Among 16 crystals of four elements, a crystal with a band gap of 2.65 eV (tolerance 0.10 eV) is sought. Each candidate is calculated separately with r2SCANh in VASP. Prior to these calculations, all structures were relaxed with PBEsol.

Known values of mean atomic mass for all candidates:

| candidate | structure | mean atomic mass (u) |
|---|---|---|
| MgZnBiI | P3m1 | 106.39 |
| BaSrTi2O6 | Pm | 41.67 |
| LiScTeS | Pmm2 | 52.89 |
| BaCaLi2Sb2 | P-3m1 | 72.47 |
| ZrTiPb2O6 | P4/mmm | 64.95 |
| AlIn2Sb2As | Imm2 | 95.84 |
| HfCd2SnO6 | P4/m | 61.80 |
| ZrHfTi2O8 | Imm2 | 41.12 |
| LuScTa2O8 | P2 | 59.15 |
| MgZnAsI | P3m1 | 72.88 |
| MgCd2Se2S | Cmc2_1 | 73.19 |
| MgZnSbI | P3m1 | 84.59 |
| AlInCu2Se4 | I-4 | 73.10 |
| Sc2AlIn3N6 | P31m | 45.45 |
| GaTlAsP | I-4m2 | 95.00 |
| Ba2HfTiO6 | Fm-3m | 59.70 |

In earlier results for crystals of four elements, crystals with a higher mean atomic mass mostly had a smaller band gap, and this is used to direct the search.

Starting with GaTlAsP, the calculation yields a band gap of 0.21 eV. To raise the result, ZrTiPb2O6 is chosen, whose mean atomic mass is lower (64.95 u). Its value is 2.69 eV. This crystal is the one sought, and the search ends.